### A target formation energy among crystals of three elements

We're looking through 12 crystals of three elements for a formation energy of −2.519 eV/atom, with a tolerance of 0.050 eV/atom. The formation energy of each candidate is calculated with r2SCAN in VASP 6.6.1 as we go. Each candidate comes with a known mean atomic mass:

```
candidate          mean atomic mass (u)
AlInSe2 (Pmmn)                     74.9
Si2Ge2Sn (Cm)                      64.0
Li2TlSe2 (I4/mmm)                  75.2
Tl4Se3S (Fmm2)                    135.8
Rh3Pb2Se2 (R-3m)                  125.9
In6Br5Cl (C2/m)                    93.7
W2MoSn6 (C222)                    130.7
CsAsCl4 (Cmmm)                     58.3
Pd4GeSn (P-6m2)                   102.8
Hg3PbTe4 (Pm-3m)                  164.9
Si3SnO8 (P3m1)                     27.6
Mg2CdBi2 (P-3m1)                  115.8
```

We can lean on earlier results here. For crystals of three elements, a higher mean atomic mass mostly comes with a higher formation energy.

The search opens with Li2TlSe2, with a formation energy of −0.852 eV/atom. The result exceeds the target, and the search turns to a lower mean atomic mass. The choice is Si3SnO8, at 27.6 u, which yields −2.554 eV/atom. Here we have it: this crystal is the one we wanted.